Among 8 films that contain zinc, a crystal with a surface energy of 1.240 J/m², within 0.040 J/m², is sought. Calculations with MACE-MPA-0+D3(BJ) in MACE are carried out for one candidate after another. Earlier calculations provide the mean nearest-neighbour distance of every candidate. The values are shown below.

| candidate | crystal structure | film | mean nearest-neighbour distance (Å) |
|---|---|---|---|
| ZnTe(11-20) | wurtzite | 4.3 Å | 2.6077 |
| Zn2CdSe3(10-10) | P6_3mc | 3.5 Å | 2.4351 |
| ZnCdO2(010) | Pmc2_1 | 12.1 Å | 2.0253 |
| MgZnCdO3(11-20) | P3m1 | 5.0 Å | 1.9576 |
| ZnHg2SeS2(11-20) | P3m1 | 4.2 Å | 2.4188 |
| ZnSn2O5(001) | Cmcm | 10.3 Å | 1.9971 |
| ZnO(110) | zinc blende | 6.5 Å | 1.9299 |
| Zn2NCl(010) | Pna2_1 | 10.9 Å | 2.0020 |

The choice was guided by earlier results for films that contain zinc, in which the surface energy is mostly lower where the mean nearest-neighbour distance is larger.

1. The first candidate is ZnTe(11-20), and its surface energy comes out as 0.354 J/m².
2. The last value lies below the target. Moving to a smaller mean nearest-neighbour distance, ZnCdO2(010) (2.0253 Å) is calculated, and 1.002 J/m² is obtained.
3. With the result too low, ZnO(110) is taken next, as its mean nearest-neighbour distance of 1.9299 Å is smaller. It gives 1.244 J/m².

The target of 1.240 J/m² is matched within the tolerance by this crystal, and the search was closed after three runs.